This section looks for a work function of 4.50 eV, within 0.06 eV, among 11 films that contain phosphorus. We compute the work function of each candidate separately, with PBEsol in Quantum ESPRESSO. The mean nearest-neighbour distance of each candidate is known from earlier calculations. The values are listed below.

\begin{tabular}{lrrr}
\hline
candidate & crystal structure & film & mean nearest-neighbour distance (Å) \\
\hline
Li2GaPTe(110) & P4/mmm & 10.1 Å & 2.510 \\
Sc2AlIn3P2N4(010) & – & 10 Å, P at the surface & 2.138 \\
BaRu2P2(101) & I4/mmm & 7.6 Å & 2.494 \\
SiP2(001) & Pa-3 & 11.4 Å & 2.219 \\
Ta2AsP(100) & Imm2 & 5.0 Å & 2.475 \\
SrSnP(100) & P4/nmm & 8.6 Å & 2.622 \\
TiWAsP(010) & Imm2 & 8.3 Å & 2.437 \\
MoP(11-20) & P6\_3/mmc & 8.0 Å & 2.371 \\
Al2PN(11-20) & R-3m & 4.7 Å & 2.084 \\
MgCuP(100) & Pnma & 12.9 Å & 2.418 \\
FeCoP(001) & Pnma & 9.7 Å & 2.167 \\
\hline
\end{tabular}

In earlier results for films that contain phosphorus, the mean nearest-neighbour distance and the work function mostly move in opposite directions. A larger mean nearest-neighbour distance thus points to a smaller work function. This guides the choice.

1. First comes SrSnP(100). Its result is 3.43 eV.
2. This lies below the target. We therefore try MoP(11-20), whose mean nearest-neighbour distance is smaller, at 2.371 Å. Its result is 4.51 eV.

This crystal meets the target of 4.50 eV. No more candidates need testing.